A search of films that contain phosphorus for a given electron affinity

The task is to find, among 10 films that contain phosphorus, one with an electron affinity of 4.44 eV ± 0.05 eV. Candidates are calculated one after another with r2SCAN in VASP. Lattice and atomic positions were taken from an earlier relaxation carried out with PBE.

Earlier calculations give the band gap for every candidate, as the following table shows.

<table>
<tr><th>candidate</th><th>crystal structure</th><th>film</th><th>band gap (eV)</th></tr>
<tr><td>GaP(110)</td><td>zinc blende</td><td>9.7 Å</td><td>1.293</td></tr>
<tr><td>BaMg2P2(11-20)</td><td>P-3m1</td><td>13.2 Å</td><td>1.738</td></tr>
<tr><td>Al2GaB3P3N3(10-10)</td><td>P31m</td><td>14.3 Å</td><td>1.635</td></tr>
<tr><td>Al2GaP3(010)</td><td>Imm2</td><td>5.8 Å</td><td>0.850</td></tr>
<tr><td>Ga5As4P(11-20)</td><td>R3m</td><td>6.0 Å</td><td>0.603</td></tr>
<tr><td>In2AsP(11-20)</td><td>R3m</td><td>8.6 Å</td><td>1.302</td></tr>
<tr><td>In5As2P3(11-20)</td><td>R3m</td><td>8.6 Å</td><td>1.339</td></tr>
<tr><td>Ga5Sb2As2P(100)</td><td>Imm2</td><td>6.3 Å</td><td>0.537</td></tr>
<tr><td>In5AsP4(100)</td><td>I-4m2</td><td>6.4 Å</td><td>0.858</td></tr>
<tr><td>GaInSbP(11-20)</td><td>P3m1</td><td>4.3 Å</td><td>1.648</td></tr>
</table>

Among films that contain phosphorus, a larger band gap has mostly gone together with a smaller electron affinity in earlier results. The search uses this as a guide. The first candidate is Ga5Sb2As2P(100), with an electron affinity of 4.61 eV. The value is too high, so the search turns to a larger band gap: Al2GaP3(010), at 0.850 eV, gives 4.94 eV. This runs against the rule of thumb: the result for Al2GaP3(010) lies further from the target. The band gap is therefore not the only thing that matters, and the search proceeds. Since the value is too high, the next crystal should have a larger band gap. The choice is GaP(110), at 1.293 eV, and it yields 4.29 eV. Since the value is too low, the next crystal should have a smaller band gap. The choice is In5AsP4(100), at 0.858 eV, and it yields 4.47 eV. This value satisfies the tolerance, and the search among the crystals stops with this one.